This search looks for the pressure that brings the change in volume per atom of Si2GeSnO8 (Immm) to -2.33 %, to within 0.20 %, using PET-OMAD-S in UPET. Because runs can only be performed at 3, 6, 9 and 12 GPa, the question comes down to choosing among these settings.

Starting at 12 GPa, the calculation returns -4.39 %. The search began at the edge of the range, where the result turned out too low. That narrowed the options to settings on one side only, and the following run, with 9 GPa, gives -3.40 %.

Fitting a straight line to the last two points puts the target near 5.8 GPa. At 6 GPa, the nearest setting available, the result is -2.34 %. That is within the tolerance, so the search ends there, after three runs.

Gathered in one place, the runs look like this, listed from first to last.

| pressure (GPa) | change in volume (%) |
|---|---|
| 12 | -4.39 |
| 9 | -3.40 |
| 6 | -2.34 |